# Finding a target elastic constant C44 among crystals that contain calcium

Which of 10 crystals that contain calcium has an elastic constant C44 of 67.4 GPa, within 4.0 GPa? The elastic constant C44 is calculated with MACE-MPA-0 in MACE 0.3.16, one candidate at a time.

Earlier calculations give the formation energy of each candidate. The table lists these values.

| candidate | formation energy (eV/atom) |
|---|---|
| CaSc2SnO6 (R3) | -3.0137 |
| Ca2TiReO6 (Fm-3m) | -2.6630 |
| CaCu2SnSe4 (I-4) | -0.6275 |
| CaIn2Si2O8 (P-3c1) | -2.5238 |
| Ca2SiGeO6 (Fm-3m) | -2.6328 |
| CaPt3PbO8 (R3m) | -1.1945 |
| CaNbO3 (cubic perovskite) | -2.8048 |
| SrCaTi2O6 (Fm-3m) | -3.2622 |
| Ca3Cd8 (Im-3m) | -0.2389 |
| CaGa5 (F-43m) | -0.2161 |

Earlier work on crystals that contain calcium shows a trend. A higher formation energy mostly comes with a lower elastic constant C44. The next candidate is chosen with this in mind.

For CaIn2Si2O8, the first candidate, the elastic constant C44 is 23.0 GPa. Too low. The next candidate should have a lower formation energy. SrCaTi2O6, at -3.2622 eV/atom, gives 103.6 GPa. A straight line through the last two results puts the target at a formation energy of about -2.9306 eV/atom. Of the crystals left, CaSc2SnO6 comes nearest, with -3.0137 eV/atom. It gives 68.2 GPa. This is the crystal that was looked for. The search took three runs.